### Adjustment of share of Pb replaced by Al toward a set lattice parameter a for Pb2SeS (C2/m)

The target was a lattice parameter a of 14.358 Å for Pb2SeS (C2/m), within 0.020 Å, reached by varying the share of Pb replaced by Al. The calculations used MACE-MPA-0 in MACE. Runs were possible only at 0, 6.25, 12.5 and 25 %.

Run 1 was made at 12.5 % and gave 14.126 Å.
Too low, but one point did not fix the direction. A second run at 25 % gave 13.889 Å.
A straight line through the two latest runs gave about 0.3 % for the target, so the next run was at 0 %, the closest available. It gave 14.365 Å.
That met the target of 14.358 Å within the tolerance, which closed the search.